Which of 13 films that contain gallium has an ionisation energy of 5.477 eV, within 0.040 eV? To answer this, we calculated the ionisation energy of the candidates one at a time, with PBEsol in VASP 6.6.1. Previous calculations provide the mean nearest-neighbour distance for all candidates, which are summarised in the table that follows.

```
candidate	crystal structure	film	mean nearest-neighbour distance (Å)
AlGaAsP(11-20)	P3m1	5.9 Å	2.3693
Al4GaP5(100)	I-4	8.6 Å	2.3161
GaAl3N4(11-20)	P3m1	4.7 Å	1.8347
GaSb(10-10)	wurtzite	7.5 Å	2.6125
LiGaO2(11-20)	R-3m	7.3 Å	1.9312
Ga5Sb2As2P(11-20)	R3m	6.2 Å	2.4578
AlGa4AsP4(100)	Imm2	5.8 Å	2.3531
GaInP2(110)	I-42d	8.0 Å	2.3825
Ga3SbAs2(100)	Imm2	6.2 Å	2.4800
Ga4C3(11-20)	R-3m	6.7 Å	1.9515
Al2GaIn2As5(11-20)	R3m	8.3 Å	2.4929
GaInSb2(11-20)	R3m	6.7 Å	2.6946
AlGa2In2As5(100)	Imm2	8.2 Å	2.4841
```

For films that contain gallium, previous results indicate that the ionisation energy tends to be lower where the mean nearest-neighbour distance is larger, and the choice of the next candidate followed this trend. The first candidate was Ga3SbAs2(100), whose ionisation energy came out as 4.862 eV. With the value below the target, we moved to Ga4C3(11-20), whose mean nearest-neighbour distance of 1.9515 Å is smaller, and found 4.224 eV. The calculation for Ga4C3(11-20) did not follow the rule of thumb and led away from the target, so the mean nearest-neighbour distance cannot be the whole story. We pressed on with the remaining candidates. As that fell short of the target, GaAl3N4(11-20) followed, a crystal with a smaller mean nearest-neighbour distance (1.8347 Å), and it gave 5.461 eV. With this result the sought crystal had been found, and no further candidates were examined.